Calculations with PET-OMAD-S, run in UPET, are used to find the biaxial strain in the (001) plane at which SrTiNbSnO6 (F-43m) has a strain normal to the plane of −0.9 % to within 0.1 %. The choice of setting is confined to -1.5, -0.75, +0.75 and +1.5 %.

The first run, at −1.5 %, gives 1.0 %.

Because a crystal that is stretched in a plane usually gets thinner across it, a value that is too high points towards +0.75 %. That setting yields −0.5 %.

Drawing a straight line through the last two results gives about +1.35 %, so the next run is at +1.5 %, the nearest setting. It gives −0.9 %.

That is close enough to −0.9 %, and the search finishes here.

The complete set of runs, listed in the order performed, is as follows.

| strain (%) | normal strain (%) |
|---|---|
| −1.5 | 1.0 |
| 0.75 | −0.5 |
| 1.5 | −0.9 |